At which pressure does the lattice parameter a of VWO5 (I4mm) come to 5.0801 Å? The answer is found by calculations with PBEsol in VASP 6.6.1. A deviation of up to 0.0009 Å is accepted. Runs are possible only at the following settings: 0, 1.5, 3 and 4.5 GPa.

The search starts at 4.5 GPa. The result is 5.0696 Å.

The current value is too low. It is known that pressure usually shortens the lattice parameters. The search therefore moves to 3 GPa, which gives 5.0745 Å.

The last two results define a straight line. This line meets the target at about 1.3 GPa. The next run uses the nearest setting, 1.5 GPa, and gives 5.0805 Å.

This value lies within the tolerance. The search is complete after three runs.